## Finding the share of Cr replaced by W that gives Cr (bcc) the wanted density

The aim of this search is the share of Cr replaced by W that brings the density of Cr (bcc) to 11.117 g/cm³ within 0.600 g/cm³. All runs use PBEsol in VASP 6.6.1. For this question I am limited to the settings 0, 25, 50, 75 and 100 %, and I cannot place runs between them.

My first calculation was at 0 %. The result is 7.763 g/cm³. First run: extreme setting, value too low. Remaining settings lie on one side. Run at 50 % gives 14.568 g/cm³. From a straight line through the two most recent points, the target should be near 25 %. Running at 25 %, the closest available setting, gives 11.415 g/cm³. This meets the target within the tolerance, so I concluded the search after three runs.